Question: at which biaxial strain in the (0001) plane does the density of GaB5PN5 (P3m1) reach 3.90 g/cm³, within 0.02 g/cm³? Calculations with PBE in VASP answer it. Runs are available only at -2.4, -1.2, 0, +1.2 and +2.4 %.

The first run is at 0 %. It gives 3.99 g/cm³. Current value: too high. It is known that stretching a crystal usually lowers its density. That points to +2.4 %, which gives 3.83 g/cm³. A straight line through the two latest runs meets the target at about +1.4 %. At +1.2 %, the nearest setting, the run gives 3.91 g/cm³. This meets the target of 3.90 g/cm³. No further runs.